**Transverse strain of MgZnO2 (P3m1) as a function of strain along [0001] under uniaxial stress**

This search looks for the strain along [0001] under uniaxial stress that gives MgZnO2 (P3m1) a transverse strain of -0.3 %, with a tolerance of 0.1 %. All runs use PET-OMat-S+D3(BJ) in UPET. Runs are available only at -2, -1, +1 and +2 %.

The first run, at -1 %, gives 0.4 %. It is known that a crystal that is stretched in one direction usually shrinks across it. The value so far being too high, +2 % was chosen next and gave -0.6 %. A linear estimate points to roughly +1.1 %, so the next run is at the nearest setting, +1 %. It gives -0.3 %. This meets the target of -0.3 % within the tolerance, and the search stops after three runs.